Calculations with PBE, run in VASP 6.6.1, are used here to find the biaxial strain in the (001) plane that brings the in-plane stress of ZrHf3TiN5 (Imm2) to -3.48 GPa within 0.80 GPa. Runs are possible at -1.5, -0.75, +0.75 and +1.5 %, and at no other settings.

Starting at +1.5 %, the calculation gives 7.23 GPa. The result so far is too high, and physics points the way: more stretching needs more tensile stress. Moving accordingly to +0.75 % gives 3.74 GPa. A straight line through the last two runs reaches the target at about -0.80 %. The nearest available setting is -0.75 %, which gives -4.00 GPa. That is within the tolerance, so the search ends after three runs.